Aim: find the biaxial strain in the (010) plane at which Si3Ge2SnN8 (Pm) has an in-plane stress of -4.2 GPa, within 0.9 GPa. Calculations with PBE in the unnamed plane-wave code. Runs can be set up at -2.4, -1.2, +1.2 and +2.4 %. Intermediate settings are not possible.

At +1.2 % the first run gives 4.3 GPa.
With the value too high, -2.4 % is taken next, since more stretching needs more tensile stress. Obtained: -8.7 GPa.
A straight line through the last two runs reaches the target at about -1.2 %. Nearest available setting -1.2 %: -4.3 GPa.
That meets the target -4.2 GPa within tolerance. Search stopped after three runs.